## Biaxial strain in the (110) plane needed for a chosen Poisson's ratio in GaP (zinc blende)

This search finds the biaxial strain in the (110) plane for which the Poisson's ratio of GaP (zinc blende) equals 0.248 within 0.001. Calculations: PBEsol, Quantum ESPRESSO 7.5. The search is limited to -0.5, 0, +0.5 and +1 %. Runs at other settings are not possible.

We start at 0 %. The result is 0.242. The value is too low, but the direction is not yet known. A second run at +0.5 % gives 0.236. The linear estimate is about −0.50 %. We use −0.5 %, the nearest setting, and obtain 0.248. That is close enough to 0.248. The search stops after three runs.